### The shear strain between [001] and [110] that gives ZrHfO4 (P-4m2) a chosen mean nearest-neighbour distance

At which shear strain between [001] and [110] does the mean nearest-neighbour distance of ZrHfO4 (P-4m2) reach 2.061 Å? A deviation of 0.001 Å is allowed. The runs use PET-OMat-S in UPET 0.3.1. The settings at which a calculation may be performed are restricted to 0, +2.25, +4.5 and +6.75 %.

The first result is 2.070 Å. It comes from the run at 0 %.

An end setting was tried first, and the value was too high. The remaining settings all lie on one side of it. Next comes +2.25 %, which gives 2.066 Å.

A straight line through the last two runs reaches the target at about +5.1 %. The nearest available setting is +4.5 %. It gives 2.061 Å.

The target is 2.061 Å, and this is within the tolerance. We stop here.